The target is a lattice parameter a of 6.2199 Å ± 0.0400 Å for Si3SnO8 (Immm). The share of Si replaced by Hf is varied and each setting is evaluated with PBE in the unnamed plane-wave code. Calculations are available only at the following settings: 0, 33.3, 66.7 and 100 %.

The search starts at 0 %, giving 5.6811 Å. With the first result, obtained at the end of the range, lying below the target, the remaining candidates all lie on one side. 66.7 % follows and yields 6.2299 Å. This meets the target of 6.2199 Å within tolerance, and the search stops. The interpolated setting for exactly 6.2199 Å is about 65.5 %.